Search over the pressure for a specified volume per atom in Al2SbAs (P4/mmm)

The aim here is to find the pressure at which Al2SbAs (P4/mmm) has a volume per atom of 20.29 Å³, within 0.05 Å³, using PBEsol calculations in VASP. Runs are possible at 0, 1, 2 and 4 GPa and at no other setting.

A first calculation at 0 GPa returns 20.82 Å³. Because pressure lowers the volume per atom and the current value is too high, the workflow selects 1 GPa as the next setting. It returns 20.56 Å³.

Drawing a straight line through the two most recent points suggests about 2.0 GPa. The closest setting that can be used is 2 GPa, yielding 20.31 Å³. As this falls within the tolerance, the search is complete after three runs.

A complete list of the runs, in chronological order, is given below.

| pressure (GPa) | volume per atom (Å³) |
|---|---|
| 0 | 20.82 |
| 1 | 20.56 |
| 2 | 20.31 |